# Which of the crystals of the NiAs type has the wanted bulk modulus

Using r2SCAN+rVV10 in VASP 6.6.1, we calculate the bulk modulus of 8 crystals of the NiAs type one by one until one reaches 108.87 GPa, within 5.00 GPa.

Earlier calculations give the mean nearest-neighbour distance for every candidate, as listed below.

| candidate | mean nearest-neighbour distance (Å) |
|---|---|
| SnS | 2.9129 |
| ScN | 2.2752 |
| ScS | 2.6214 |
| YN | 2.4628 |
| PbS | 2.9904 |
| InN | 2.3488 |
| ScTe | 2.9423 |
| ScSe | 2.7407 |

To choose among the candidates, we use what earlier results for crystals of the NiAs type show: a larger mean nearest-neighbour distance mostly comes with a lower bulk modulus.

We begin with ScN. Its bulk modulus comes out as 202.14 GPa.

Because this is too high, we try ScSe, which has a larger mean nearest-neighbour distance (2.7407 Å), and obtain 89.61 GPa.

A straight line through the last two results puts the target at a mean nearest-neighbour distance of about 2.6610 Å. Of the candidates left, ScS comes nearest (2.6214 Å), and it gives 107.60 GPa.

The search ends with this crystal, after three runs.